### Finding the strain along [001] under uniaxial stress that gives FeB (Pnma) a chosen transverse strain

The task: find the strain along [001] under uniaxial stress at which FeB (Pnma) has a transverse strain of 0.306 %, within 0.030 %. We calculate with PBEsol in VASP 6.6.1. Runs are available at -1, -0.5, +0.5 and +1 % and at no other setting, so the answer must be one of these.

Our first setting is −0.5 %. It gives 0.155 %. The value so far is too low. Since a crystal that is stretched in one direction usually shrinks across it, we move to −1 %, which gives 0.310 %.

This result meets the target within the tolerance, and the search ends. An interpolation gives about −0.987 % as the setting for exactly 0.306 %.